Searching among crystals that contain lanthanum for a chosen band gap

We seek a crystal with a band gap of 2.04 eV, within 0.20 eV, among 11 crystals that contain lanthanum. Each candidate is calculated in turn with r2SCAN, using VASP. Previous calculations have determined the volume per atom of all candidates. The table gives these results.

| candidate | structure | volume per atom (Å³) |
|---|---|---|
| LaYMgO4 | I4mm | 12.742 |
| La2BiO2 | I4/mmm | 23.599 |
| La3V3Tl2C2 | P-4m2 | 21.462 |
| La2YAlO6 | P-6m2 | 15.166 |
| La2LuAlO6 | C2/m | 12.760 |
| KLaZr2O6 | P4/mmm | 14.118 |
| LaTaTe4 | Cmc2_1 | 33.232 |
| CsLaPb2O6 | P4/mmm | 15.655 |
| LaScAg2O4 | P2/c | 16.450 |
| La2ScGaO6 | Fm-3m | 12.469 |
| Na2La2Si3O10 | I4/mmm | 10.731 |

Among crystals that contain lanthanum, a larger volume per atom mostly goes with a smaller value of the band gap, according to earlier results. The search uses this relation. First, KLaZr2O6 is examined. Its band gap is 3.59 eV. Too high a value calls for a larger volume per atom. The candidate La3V3Tl2C2, with 21.462 Å³, is calculated next and gives 0.00 eV. Drawing a straight line through the two latest results gives a volume per atom of roughly 17.289 Å³. Among those left, LaScAg2O4 lies nearest, at 16.450 Å³. It yields 2.76 eV. The search ends without a match. The results so far and the rule that guided the search put the volume per atom of the wanted crystal between 16.450 Å³ and 21.462 Å³. None of the untried candidates falls in that range. The closest result was that of LaScAg2O4, at 2.76 eV.